Let's find the shear strain between [001] and [010] at which the band gap of KNbO3 (Amm2) hits 4.66 eV, within 0.01 eV. We use GPAW 26.7.0 with PBE0@PBE for each run. The geometry of each crystal comes from an earlier relaxation with PBE. The list of possible settings is short: 0, +1.5, +3 and +4.5 %. Nothing outside that list can be run.

At 0 %, our first calculation comes out at 4.71 eV. Since the first run sat at one end of the range and its value was already too high, there is only one direction left to go. So we move to +3 %, which gives 4.55 eV. Putting a straight line through the last two results puts the target at roughly +0.9 %. The closest setting is +1.5 %, and there we get 4.66 eV. Close enough, so no further runs are needed.